For YRh (CsCl type), the pressure is adjusted until the calculated lattice parameter a lies within 0.0060 Å of 3.3769 Å. All runs use PW91 in SIESTA 5.4.2. Runs can be performed at 0, 2, 4 and 8 GPa, and at no other setting.

At 0 GPa the calculation yields 3.4279 Å.
Present result: too high. Relevant relation: pressure usually shortens the lattice parameters. Next setting: 2 GPa. Result at 2 GPa: 3.4101 Å.
The linear estimate based on the last two runs is 5.7 GPa. At 4 GPa, the nearest setting available, the result is 3.3914 Å.
The last step fell short of the target. A run further along, at 8 GPa, yields 3.3593 Å.
The target 3.3769 Å is bracketed by the results for the adjacent settings 4 GPa and 8 GPa, and neither result is within the tolerance. Of the two, 4 GPa comes closer, at 3.3914 Å. Interpolating linearly, the target would be reached near 5.8 GPa.